Biaxial strain in the (100) plane required for a given volume per atom of TiSO5 (Pnma)

For TiSO5 (Pnma), the biaxial strain in the (100) plane was sought at which the volume per atom equals 13.442 Å³ to within 0.030 Å³, using UPET 0.3.1 with PET-OMAD-S. The runs are restricted to the settings -1.6, -0.8, 0, +0.8 and +1.6 %.

An initial calculation at 0 % resulted in 13.733 Å³. Because stretching a crystal usually gives it more volume, a result that is too high indicates on which side the next setting lies. -0.8 % was therefore run, giving 13.588 Å³. From a straight line through the last two points, the target is expected at approximately -1.61 %, so the nearest available setting, -1.6 %, was used next, giving 13.444 Å³. With this result inside the tolerance, the search was concluded after three runs.